Question: which of 10 point defects in crystals that contain lithium has a substitution energy of 2.542 eV, within 0.200 eV? The substitution energy is calculated for one candidate at a time with PBEsol in SIESTA 5.4.2. Known values of the change in volume per atom, from earlier calculations, are as follows.

| candidate | crystal structure | defect | change in volume (%) |
|---|---|---|---|
| Li5NCl2 | R-3m | Si-doped, cell of 32 atoms | 9.13 |
| Li4NF | I4_1/a | C-doped, cell of 48 atoms | 1.60 |
| SrLi2 | cubic Laves | La-doped, cell of 48 atoms | -2.00 |
| Li4La2InTl | R-3m | Si-doped, cell of 32 atoms | -2.01 |
| Li3SbTe4 | P-43m | As-doped, cell of 32 atoms | -7.99 |
| Li2S | antifluorite | Cd-doped, cell of 48 atoms | 2.74 |
| LiInO | Cmmm | Pb-doped, −0.8% biaxial strain in the (110) plane, cell of 24 atoms | 1.71 |
| KLiTe | P4/nmm | As-doped, −1% biaxial strain in the (001) plane, cell of 24 atoms | -0.77 |
| LiHS | Ama2 | Pb-doped, cell of 48 atoms | 2.56 |
| CaLi2 | cubic Laves | Na-doped, cell of 24 atoms | -0.85 |

Among point defects in crystals that contain lithium, a larger change in volume per atom has mostly gone with a higher substitution energy in earlier results, and the search uses this as a guide.

First up is Pb-doped LiHS, at 3.402 eV.

That is too high, so a crystal with a smaller change in volume per atom is next: As-doped KLiTe, with a change in volume per atom of -0.77 %. It gives 2.476 eV.

The crystal meets the requirement, so no further candidates are checked. Total: two runs.